# Protocol: finding a chosen shear modulus within a set of crystals that contain zirconium

Target: a shear modulus of 62.21 GPa, within 5.00 GPa, among 12 crystals that contain zirconium. Method: PET-OMat-S in UPET, one candidate per run. The following values of formation energy come from earlier calculations on the candidates.

| candidate | structure | formation energy (eV/atom) |
|---|---|---|
| Zr5SnN8 | F-43m | -1.3058 |
| ZrNiPt2Ge4 | Pm | -0.4093 |
| Zr2TiCrN4 | P2/m | -1.3983 |
| Zr3Mn | P4/mmm | -0.0216 |
| ZrCrN2 | P-3m1 | -0.8935 |
| ZrTiH2 | Pmm2 | -0.3902 |
| ZrCo2Si6 | P-3m1 | -0.4328 |
| Zr3V2MoSi3 | Amm2 | -0.6665 |
| ZrCd2 | cubic Laves | -0.0287 |
| Zr3HfNb2C3N3 | Pm | -1.2600 |
| Zr3NbC4 | Pm-3m | -0.8261 |
| ZrTi2CrC4 | C2/m | -0.5414 |

Earlier results for crystals that contain zirconium show that those with a higher formation energy mostly have a lower shear modulus. This guides the choice of the next candidate.

The first run is for Zr3Mn and gives 17.95 GPa. The value is too low. We move to a lower formation energy and take ZrNiPt2Ge4 (-0.4093 eV/atom), which gives 23.55 GPa. Because the last result falls short of the target, Zr3V2MoSi3 is taken next for its lower formation energy of -0.6665 eV/atom. Its result is 80.57 GPa. From the last two points, a straight line suggests a formation energy of about -0.5837 eV/atom. Among those left, ZrTi2CrC4 is closest at -0.5414 eV/atom. Its result is 145.75 GPa. This runs against the rule of thumb: the result for ZrTi2CrC4 lies further from the target. The formation energy is therefore not the only thing that matters, and the search proceeds. Because the last result exceeds the target, ZrCo2Si6 is taken next for its higher formation energy of -0.4328 eV/atom. Its result is 61.05 GPa. The deviation is within the tolerance. The crystal sought has therefore been found after five runs.